Sought: a crystal, out of 13 crystals that contain strontium, whose formation energy is within 0.08 eV/atom of -3.48 eV/atom. Method: LDA. Program: SIESTA. One candidate per run. Table: mean nearest-neighbour distance of the candidates, from earlier calculations.

| candidate | structure | mean nearest-neighbour distance (Å) |
|---|---|---|
| BaSr3Br2N2 | Pm | 2.74 |
| SrCaO2 | Pnma | 2.31 |
| SrGeSe3 | cubic perovskite | 2.72 |
| Sr2HfRuO6 | P4/mcc | 2.10 |
| Sr2NbAlO6 | Fm-3m | 2.06 |
| SrZrO3 | Pnma | 2.16 |
| SrMgS2 | P4/mmm | 2.81 |
| SrHfAl2O6 | P4/mmm | 1.95 |
| BaSrHf2O6 | P4/mmm | 2.20 |
| SrGe2PbO6 | Fm-3m | 2.06 |
| Sr3Ti2PbO9 | P4/mmm | 2.11 |
| Sr2SnPbO6 | P4mm | 2.17 |
| SrAlS2F | P4/mmm | 2.32 |

Among crystals that contain strontium, a larger mean nearest-neighbour distance mostly goes with a higher formation energy, according to earlier results. The choice of the next candidate follows this trend.

Starting with SrGeSe3 gives -0.76 eV/atom.

The result is too high. SrHfAl2O6, with a smaller mean nearest-neighbour distance of 1.95 Å, follows and gives -3.48 eV/atom.

This is within the tolerance of the target, so this crystal is the one sought.